The strain along [1-100] under uniaxial stress at which NbWTeSe3 (P3m1) reaches a target volume per atom

The volume per atom of NbWTeSe3 (P3m1) is to be brought to 22.66 Å³, within 0.02 Å³, by adjusting the strain along [1-100] under uniaxial stress. Each setting is calculated with r2SCAN+D3(BJ) using VASP. Calculations are available only at the following settings: -1, 0, +1 and +2 %.

The first setting tried is 0 %, and the value there is 22.40 Å³. Because stretching a crystal usually gives it more volume, a value that is too low points the search towards +2 %, where the result is 22.67 Å³.

That is within the tolerance: +2 % gives 22.67 Å³, and two runs were needed in all. Interpolated between the runs, the setting for exactly 22.66 Å³ is about +1.93 %.